Task: find the biaxial strain in the (100) plane at which CuAu2Sn3 (C2/m) has a mean nearest-neighbour distance of 2.6592 Å (tolerance 0.0020 Å). Method: PBEsol, in VASP. Restriction: the setting is limited to -3.6, -2.4, -1.2 and 0 %.

First result, at 0 %, is 2.6867 Å. The value so far is too high. Since stretching a crystal usually moves its atoms apart, the next setting is -2.4 %, on the side this indicates. It gives 2.6590 Å. This is within the tolerance, and the search ends.